### Locating the strain along [100] under uniaxial stress at which TiNbAl6 (Cmmm) attains a prescribed mean nearest-neighbour distance

The question here is at which strain along [100] under uniaxial stress the mean nearest-neighbour distance of TiNbAl6 (Cmmm) reaches 2.677 Å, within 0.001 Å, and calculations with PET-OMat-S in UPET 0.3.1 are used to answer it. It should be kept in mind that the available settings are restricted to -1.5, -1, -0.5 and 0 %, and no calculation can be performed between or beyond them.

A first calculation at -1 % yields 2.690 Å.

It is known that stretching a crystal usually moves its atoms apart. With the current value too high, this fixes the side on which the search must continue, and the run with -1.5 % returned 2.677 Å.

With this value inside the tolerance, the search comes to an end.